Finding the pressure that gives Si3Ge (C2/m) a chosen volume per atom

The volume per atom of Si3Ge (C2/m) is to reach 20.040 Å³ within 0.040 Å³. The pressure needed is found by calculations with PBEsol in GPAW. Runs are possible only at 0, 1, 2, 3 and 4 GPa.

At 0 GPa the value is 20.764 Å³.

Current value: too high. Because pressure lowers the volume per atom, the search moves to 1 GPa and obtains 20.535 Å³.

The last two runs, joined by a straight line, put the target near 3.2 GPa. At 3 GPa, the closest setting available: 20.114 Å³.

Correct direction but too small a step. Run at 4 GPa gives 19.919 Å³.

Neither 3 GPa nor 4 GPa, the two settings whose results enclose 20.040 Å³, is within tolerance. 3 GPa is closer, giving 20.114 Å³. A straight line between them places the target at approximately 3.4 GPa.